Using PBE in CP2K, runs at several settings of the strain along [001] under uniaxial stress are made until the mean nearest-neighbour distance of SiGe3 (P-4m2) lies within 0.002 Å of 2.471 Å. Calculations are available only at 0, +1.5, +3 and +4.5 %.

The search begins at 0 %, with a result of 2.454 Å. Given that stretching a crystal usually moves its atoms apart and that the present value is too low, the next run uses +1.5 %. Its result is 2.461 Å. The last two runs, joined by a straight line, point to about +3.6 %. At +3 %, the nearest available setting, the result is 2.468 Å. Moving further in the same direction, to +4.5 %, gives 2.476 Å. No setting meets the target. The target lies between the results for the neighbouring settings +3 % and +4.5 %, but neither is within the tolerance. The closest is +3 %, with 2.468 Å. Linear interpolation between the two results reaches 2.471 Å at about +3.6 %.